This search looks for a crystal with a minimum optical phonon frequency of 86.5 cm⁻¹, within 3.0 cm⁻¹, among 15 crystals of space group Cm that contain selenium. Each candidate is calculated separately with PET-OMat-S+D3(BJ) as implemented in UPET 0.3.1. For each candidate, the volume per atom from earlier calculations is given in the following table.

| candidate | volume per atom (Å³) |
|---|---|
| In8Se5S3 | 28.32 |
| GeSnSb4Se8 | 26.16 |
| Mo2TeSeS2 | 19.43 |
| Bi2As2Te3Se3 | 28.26 |
| Bi3Sb3Te5Se4 | 30.57 |
| InSb3Te4Se2 | 29.49 |
| Ga8Te2Se3S3 | 24.81 |
| Cd5SnSeS5 | 25.89 |
| Bi6Te4Se3S2 | 30.07 |
| Ga2In2Se3S | 26.08 |
| BeCd5SeS5 | 23.52 |
| Al8Te2Se3S3 | 24.83 |
| GeSn2Se5S | 24.14 |
| In8Te2Se3S3 | 29.76 |
| WMo2Se6 | 19.79 |

The selection relies on a trend seen in earlier results for crystals of space group Cm that contain selenium: a larger volume per atom mostly accompanies a lower minimum optical phonon frequency.

The first calculation, for Ga2In2Se3S, gives 41.5 cm⁻¹. With the value too low, the next choice is WMo2Se6, whose volume per atom of 19.79 Å³ is smaller. The calculation gives 88.5 cm⁻¹. This meets the target within the tolerance, and the crystal sought is thus identified.